We look for the biaxial strain in its plane that brings the film height of HfPtSe2S2 (single layer) to 3.16 Å, with a tolerance of 0.01 Å, using SCAN calculations in VASP 6.6.1. The set of available settings is limited to 0, +0.8, +1.6 and +3.2 %.

We start at +1.6 %, which gives 3.11 Å. The result is below the target. To find which way to go, we make a second run at +3.2 %, which gives 3.02 Å.

A linear estimate from the last two runs puts the target at about +0.71 %. The nearest setting we can use is +0.8 %, giving 3.16 Å. The target of 3.16 Å is met within the tolerance, and the search ends here.